Calculations with SevenNet-l3i5 in SevenNet 0.13.0, one candidate at a time, look for a density of 8.372 g/cm³ within 0.300 g/cm³ among 11 crystals that contain germanium.

Each candidate with its mean atomic mass, known beforehand:

| candidate | mean atomic mass (u) |
|---|---|
| PdPt3Si2Ge2 (Pm) | 112 |
| NdAlGe (I4_1md) | 81 |
| Ni2Pt2SiGe (P3m1) | 101 |
| Ni5Pt3Si5Ge3 (Pm) | 77 |
| Si7GeC8 (P3m1) | 23 |
| Si2Ge3Sn2C (Cmm2) | 65 |
| Zr2ZnNiGe2 (Immm) | 75 |
| ZnCu2GeTe2Se2 (P1) | 85 |
| ZrHfSiGe (Pmn2_1) | 93 |
| SrZrCo4Ge4 (C2/m) | 71 |
| LaGeNO2 (I2_12_12_1) | 52 |

The search is guided by earlier results for crystals that contain germanium: where the mean atomic mass is higher, the density is mostly higher as well.

First candidate: Zr2ZnNiGe2, 7.482 g/cm³. Since the target is undershot, the next candidate is ZnCu2GeTe2Se2, whose mean atomic mass is higher at 85 u, and it returns 5.606 g/cm³. Against the rule of thumb, the result for ZnCu2GeTe2Se2 moved away from the target. Mean atomic mass alone does not decide it. Search continues. Since the target is undershot, the next candidate is PdPt3Si2Ge2, whose mean atomic mass is higher at 112 u, and it returns 11.467 g/cm³. A straight line through the last two results puts the target at a mean atomic mass of about 98 u. Nearest among those left is Ni2Pt2SiGe (101 u), giving 11.784 g/cm³. For Ni2Pt2SiGe the value went the wrong way, so mean atomic mass is not the only factor. Continuing. To bring the value down, a lower mean atomic mass was needed. ZrHfSiGe, at 93 u, was calculated and returned 8.488 g/cm³. Close enough to 8.372 g/cm³, so this is the crystal sought.